Finding a match for a given change in volume per atom in point defects in crystals that contain arsenic

There are 11 point defects in crystals that contain arsenic. We need one with a change in volume per atom of 0.483 % within 0.100 %. Each candidate is run separately with PBEsol in VASP.

Earlier runs already give the distance to the site's neighbours for all candidates. See the table.

\begin{tabular}{lrrr}
\hline
candidate & crystal structure & defect & mean distance to neighbours (Å) \\
\hline
GaIn2AsP2 & Imm2 & Cd-doped, cell of 30 atoms & 2.58 \\
Al3Ga2InAs6 & Pm & Pb-doped, cell of 24 atoms & 2.75 \\
GaIn2As2P & P3m1 & Pb-doped, cell of 24 atoms & 2.72 \\
GaAlAs2 & P-4m2 & In-doped, cell of 32 atoms & 2.60 \\
ThSc3As4 & Pm-3m & 25\% Sn & 2.86 \\
GaIn5As2N4 & P31m & Se-doped, cell of 36 atoms & 2.62 \\
Al6SbAs4P & C222 & 12.5\% Te & 2.70 \\
Fe2As & P4/nmm & Zn-doped, cell of 24 atoms & 2.53 \\
LiBeAs & P4/nmm & P-doped, cell of 24 atoms & 2.23 \\
BaZnAsF & P4/nmm & 12.5\% Al & 2.53 \\
Mg3AsP & Pmm2 & Sb-doped, cell of 30 atoms & 2.78 \\
\hline
\end{tabular}

For point defects in crystals that contain arsenic, earlier results show a trend: those with a larger distance to the site's neighbours mostly have a larger change in volume per atom. The search uses this.

1. We start with Sb-doped Mg3AsP. Result: 2.180 %.
2. Too high, so we look for a smaller distance to the site's neighbours. Se-doped GaIn5As2N4 has 2.62 Å. It gives 0.461 %.

Se-doped GaIn5As2N4 meets the target with 0.461 %. The search took two runs.